Setting the band gap of Zn2TeSe (P3m1) by strain along [0001] under uniaxial stress

We need the strain along [0001] under uniaxial stress that brings the band gap of Zn2TeSe (P3m1) to 0.789 eV, within 0.010 eV. Runs are made with PBE+D3(BJ) in SIESTA. The input structures had already been relaxed using r2SCAN. Results can be obtained only for -3.6, -2.4, -1.2 and 0 %.

We begin at -1.2 % and get 0.767 eV. That is too low. One run does not show which way to go, so a second run is made at -2.4 %. It gives 0.824 eV. The target 0.789 eV sits between the results for -2.4 % and -1.2 %. These settings are neighbours, and no setting lies between them. Neither result is within the tolerance. Best result: 0.767 eV, from -1.2 %. Estimated crossing point on a straight line: about -1.7 %.